The task is to find the biaxial strain in the (001) plane at which In3Ag (I4/mmm) has a density of 8.397 g/cm³, within 0.020 g/cm³. For this, calculations are made with LDA in SIESTA 5.4.2. For this question, the settings at which runs can be carried out are -2, -1, 0, +1 and +2 %, and no others.

The first run is made at 0 %, and a value of 8.587 g/cm³ is obtained.

The result obtained so far is too high. This can be corrected by using the fact that stretching a crystal usually lowers its density. On that basis +1 % is chosen, giving 8.496 g/cm³.

If a straight line is drawn through the last two results, the target is reached at about +2.1 %. The run is made at the nearest available setting, +2 %, and gives 8.407 g/cm³.

The target is therefore met within the tolerance, and the search ends here after three runs.